To find the biaxial strain in the (0001) plane at which LuYAl2O6 (P-3m1) has a band gap of 3.905 eV (within 0.020 eV), calculations were run with revPBE using GPAW 26.7.0. The calculations use structures that had first been relaxed with PBEsol. Within this data set, results can only be looked up at -3.6, -2.4, -1.2 and 0 %.

The first run, at 0 %, gives 3.709 eV. The search started at one end of the available settings. That first value is too low, so the remaining candidates all lie on one side, and −1.2 % comes next. Its result is 3.808 eV. The last two runs define a straight line that meets the target at about −2.4 %. The nearest setting available is −2.4 %, where the calculation gives 3.910 eV. That lies close enough to the target of 3.905 eV, so no further runs are needed.